Finding the biaxial strain in the (001) plane that gives Si4Ge5Sn (I-4m2) a chosen volume per atom

For Si4Ge5Sn (I-4m2), we search for the biaxial strain in the (001) plane at which the volume per atom equals 24.303 Å³ within 0.050 Å³. All runs use GFN1-xTB in tblite. The set of possible settings consists of -1.5, 0, +1.5 and +3 % and nothing in between.

The first run, at −1.5 %, gives 23.643 Å³. The current result is too low. We use the fact that stretching a crystal usually gives it more volume and choose +1.5 % as the next setting. This run gives 24.305 Å³. We accept this result, since it falls within the tolerance around the target 24.303 Å³. The search ends after two runs. An interpolation between the runs gives about +1.49 % for exactly 24.303 Å³.